The share of Al replaced by Mn that brings AlNi (CsCl type) to the wanted maximum atomic spin moment

The question is at which share of Al replaced by Mn the maximum atomic spin moment of AlNi (CsCl type) reaches 3.320 μB, within 0.004 μB. I answer it with PBEsol calculations in the unnamed plane-wave code. The available runs cover 25, 50, 75 and 100 %, with nothing in between.

The first result, at 75 %, is 3.308 μB.

That is too low, and one run does not tell me which way to go, so I make a second run at 100 %. It gives 3.328 μB.

Although 3.320 μB falls between the results for the neighbouring settings 75 % and 100 %, neither of them comes within the tolerance, so the search ends without a match. Of the two, 100 % comes closest with 3.328 μB, and interpolating linearly between them puts the target near 90 %.